## MgO (rock salt): reaching a target shear modulus by varying the share of Mg replaced by Cd

Target: a shear modulus of 50.4 GPa for MgO (rock salt), within 4.0 GPa. The share of Mg replaced by Cd is varied. Runs use PBEsol in VASP 6.6.1. Runs are available only at 0, 25, 50, 75 and 100 %.

The search starts at 0 %. The result is 127.7 GPa. Since the first value was too high and came from an end setting, the search can only move one way. It moves to 50 %, which gives 70.5 GPa. A straight line through the two latest runs meets the target at about 68 %. At 75 %, the nearest setting, the run gives 58.2 GPa. A straight line through the last two runs reaches the target at about 91 %. The nearest setting available is 100 %. It gives 49.0 GPa. This is within the tolerance. The search ends.

Runs, in the order made:

\begin{tabular}{lr}
\hline
share replaced (\%) & shear modulus (GPa) \\
\hline
0 & 127.7 \\
50 & 70.5 \\
75 & 58.2 \\
100 & 49.0 \\
\hline
\end{tabular}